Consider C (diamond). Calculations with PBE in Quantum ESPRESSO are used to find the pressure at which its elastic constant C44 equals 562 GPa, to within 2 GPa. In this exercise the calculations can be carried out only at the settings 0, 4, 8 and 12 GPa, so the answer must be chosen from among these values.

At 4 GPa, the starting point, the result is 573 GPa. The value is above the target. Since one run alone does not show the direction, we try 8 GPa next and obtain 585 GPa.

The straight line through the two latest runs meets the target at about 0.3 GPa. Taking the nearest available setting, 0 GPa, we find 562 GPa. This falls within the tolerance, and with it the search ends after three runs in all.